### Tuning the band gap of RbMnF3 (cubic perovskite) by strain along [110] under uniaxial stress

At what strain along [110] under uniaxial stress is the band gap of RbMnF3 (cubic perovskite) equal to 2.295 eV, within 0.004 eV? LDA calculations in Quantum ESPRESSO 7.5 give the answer. The available settings are 0, +1, +2 and +3 %, and no others can be run.

A run at +1 % yields 2.324 eV. Too high. One point gives no direction, so the next run is at +3 %, with 2.263 eV. A straight line through the last two runs reaches the target at about +2.0 %. The nearest available setting is +2 %, which gives 2.295 eV. This is within the tolerance of the target, so the search ends.